The aim is to find, among 11 crystals that contain boron, one with a band gap of 2.72 eV, to within 0.10 eV. The band gap is calculated with HSE03 in VASP, one candidate at a time. All structures were relaxed with PBEsol before these calculations.

The mean atomic mass of each candidate is already known and is listed below.

| candidate | structure | mean atomic mass (u) |
|---|---|---|
| B2Te5 | I4/m | 94.23 |
| B2SbN | P-4m2 | 39.35 |
| Sc3SnB | Pm-3m | 52.88 |
| AlB2AsP2 | Imm2 | 30.91 |
| B2PN | Cm | 16.65 |
| B2PN | Pmc2_1 | 16.65 |
| InBSb2 | P3m1 | 92.29 |
| AlBN2 | P3m1 | 16.45 |
| Ga2BP3 | P3m1 | 40.53 |
| AlB2P3 | Imm2 | 23.59 |
| InBN2 | R3m | 38.41 |

In crystals that contain boron, as earlier results show, a smaller band gap mostly accompanies a higher mean atomic mass. The search uses this as a guide.

1. Starting with B2Te5, the calculated band gap is 0.97 eV.
2. As the value is below the target, Sc3SnB is chosen next for its lower mean atomic mass of 52.88 u. It yields 0.00 eV.
3. Sc3SnB runs against the expected trend and moves away from the target. Other factors besides the mean atomic mass play a part. The search continues. As the value is below the target, B2PN (Cm) is chosen next for its lower mean atomic mass of 16.65 u. It yields 2.65 eV.

Close enough to 2.72 eV, so this crystal is the one looked for.